# Tuning the in-plane stress of Si (diamond) by biaxial strain in the (001) plane

The aim is to find the biaxial strain in the (001) plane that gives Si (diamond) an in-plane stress of −1.62 GPa, to within 0.20 GPa. Runs with PBEsol in GPAW settle the question. Runs are available only at the following settings: -1, -0.5, +0.5 and +1 %.

Starting at +1 %, the calculation gives 1.64 GPa.
At this point the value is too high. We know that more stretching needs more tensile stress. Following that, the next choice is +0.5 %, and the result is 0.83 GPa.
A linear estimate from the last two runs points to about −1.01 %. The run is made at −1 %, the nearest available setting, and yields −1.74 GPa.
That is within the tolerance of the target, so the search ends after three runs in total.

For reference, here are all the runs described above, in the order they were carried out.

| strain (%) | in-plane stress (GPa) |
|---|---|
| 1 | 1.64 |
| 0.5 | 0.83 |
| −1 | −1.74 |